A series of r2SCAN calculations in the unnamed plane-wave code was undertaken to establish the pressure at which the shortest interatomic distance of Mg2Si (Fm-3m) lies within 0.005 Å of 2.702 Å. Runs are possible at -2, -1, 0, 0.9, 2.1, 3, 4.5, 9, 15, 22.5, 30, 50, 75 and 100 GPa and at no other settings.

The initial run was made at 0 GPa and produced 2.744 Å. Because pressure usually brings the atoms closer together, a value that is too high indicates which side of the range to pursue. The run at 22.5 GPa was chosen on that basis and yields 2.532 Å. A linear estimate from the last two results places the target at about 4.46 GPa. The run was made at 4.5 GPa, the closest setting available, and yielded 2.683 Å.

On a straight-line estimate through the last two results, the target lies at about 2.24 GPa. The next run was therefore made at 2.1 GPa, the nearest possible setting, and gave 2.714 Å. A straight line through the last two runs reaches the target at about 3.03 GPa. The nearest available setting is 3 GPa, which gave 2.702 Å. This lies within the tolerance of the target, and the search is concluded after five runs.